The aim of this search is the biaxial strain in the (010) plane that brings the density of Ta2O5 (Pmmn) to 7.330 g/cm³ within 0.010 g/cm³. All runs use PBE in VASP. I can only run calculations at the following settings: 0, +0.75, +1.5 and +2.25 %.

I started at 0 %, which gives 7.399 g/cm³.

The value so far was too high. Since stretching a crystal usually lowers its density, I moved to +1.5 %, on the side this points to, and obtained 7.270 g/cm³.

On a linear estimate through the last two runs, the target lies at about +0.80 %. I used +0.75 %, the nearest available, and obtained 7.335 g/cm³.

This meets the target within the tolerance, so I concluded the search after three runs.